## Tuning the volume per atom of Si14GePb (P-42m) by strain along [001] under uniaxial stress

This section describes a search for the strain along [001] under uniaxial stress that brings the volume per atom of Si14GePb (P-42m) to 21.849 Å³, with a tolerance of 0.010 Å³. All runs use PBE in GPAW. Runs are possible at the following settings only: -0.8, 0, +0.8 and +1.6 %.

The search is started at 0 %, where 21.694 Å³ is found. Because stretching a crystal usually gives it more volume and the current value is too low, +1.6 % is chosen for the next run. It yields 21.851 Å³. The target is thereby met within the tolerance, so no further runs are made.